# Pressure and the lattice parameter c of GePb3S4 (P4/mmm)

Problem: determine the pressure that gives GePb3S4 (P4/mmm) a lattice parameter c of 11.4960 Å ± 0.0080 Å. Method: LDA, as run in SIESTA 5.4.2. The admissible settings are 0, 1, 2 and 3 GPa, and no values between them are computed.

The first run, at 0 GPa, gives 11.5594 Å. So far the value is too high. It is known that pressure usually shortens the lattice parameters. The search therefore moves to 2 GPa, with the result 11.4454 Å. The last two results, joined by a straight line, meet the target at about 1.1 GPa. At 1 GPa, the available setting closest to this, the result is 11.4999 Å. The target is reached within the tolerance after three runs, and the search ends here.